At what pressure does the mean nearest-neighbour distance of Hf3Ti4N7 (R-3m) reach 2.140 Å, within 0.002 Å? Calculations with PET-OMAD-S in UPET 0.3.1 answer this. Calculations can be run at 0, 4, 8 and 16 GPa and at no other settings.

The search starts at 0 GPa. The result there is 2.160 Å. A value that is too high calls for a change of setting. It is known that pressure usually brings the atoms closer together. This points to 8 GPa. With 8 GPa, the value is 2.139 Å. That is within the allowed distance from 2.140 Å. The search is complete.